**Finding the biaxial strain in the (010) plane that gives Co2MoB4 (Immm) a target mean nearest-neighbour distance**

Target: a mean nearest-neighbour distance of 1.964 Å for Co2MoB4 (Immm), within 0.005 Å. Setting varied: biaxial strain in the (010) plane. Each run is calculated with AM05 in VASP. Calculations can be performed at -3, -1.5, 0, +1.5 and +3 % only.

A first calculation at 0 % gives 1.922 Å. +1.5 % is chosen next because the value is too low and stretching a crystal usually moves its atoms apart. The calculation returns 1.948 Å. Drawing a straight line through the last two results puts the target near +2.4 %. The next run uses +3 % and gives 1.966 Å. This value is close enough to the target, and the search stops here.